This section determines the thickness of a film with (11-20) faces at which the electron affinity of InN (wurtzite) reaches 4.908 eV, within 0.002 eV, using PBEsol calculations in VASP. A relaxation with PBE preceded these calculations and supplied the crystal structures. Runs can be carried out at 5.4, 7.2, 9 and 10.7 Å, and at no other setting.

A first calculation at 10.7 Å yields 5.066 eV.
The value from the first run, made at the end of the available range, is too high. The search accordingly moves to the settings that remain on one side, beginning with 7.2 Å, which gives 4.909 eV.
The target of 4.908 eV is thereby met within the tolerance, and the search ends after two runs.